**A worked search: the minimum optical phonon frequency of crystals of space group P3m1 that contain sulfur**

Which of 10 crystals of space group P3m1 that contain sulfur had a minimum optical phonon frequency of 29.8 cm⁻¹, within 2.0 cm⁻¹? To find out, we calculated the minimum optical phonon frequency of one candidate at a time, using MACE-MPA-0 in MACE 0.3.16. Before starting, we collected the known mean atomic mass of each candidate in a table.

| candidate | mean atomic mass (u) |
|---|---|
| Mg2HgS3 | 57.6 |
| LiInS2 | 46.5 |
| Zn2Hg2SeS3 | 88.4 |
| Zn5BeTeS5 | 52.0 |
| InAgSO | 67.7 |
| Zn4Te2SeS | 78.5 |
| Cd3TeSeS | 96.0 |
| LiAlS2 | 24.5 |
| Zn5CdSeS5 | 56.5 |
| LiGaS2 | 35.2 |

Among crystals of space group P3m1 that contain sulfur, a higher mean atomic mass had mostly gone together with a lower minimum optical phonon frequency in earlier results. This pattern helped us decide which candidate to try. Our first calculation was for Zn2Hg2SeS3, which gave 23.6 cm⁻¹. The result was below the target. We therefore picked Zn4Te2SeS, with a lower mean atomic mass of 78.5 u, and got 31.1 cm⁻¹. The value lay within the tolerance, so this crystal was the one, and the search was complete after two runs.